The question here is at which biaxial strain in the (11-20) plane the strain normal to the plane of LiTaO3 (R3c) reaches -0.653 %, within 0.100 %. Calculations with PET-OMAD-S+D3(BJ) in UPET 0.3.1 answer it. Since the calculations can only be done at -2.4, -1.2, +1.2 and +2.4 %, the question really comes down to which of these settings gets closest.

The first run, at +2.4 %, gives -1.435 %. The current result is too low, and a crystal that is stretched in a plane usually gets thinner across it. Putting those two together, the next setting to try was +1.2 %. It gave -0.686 %. That is within the tolerance, so the search stops here.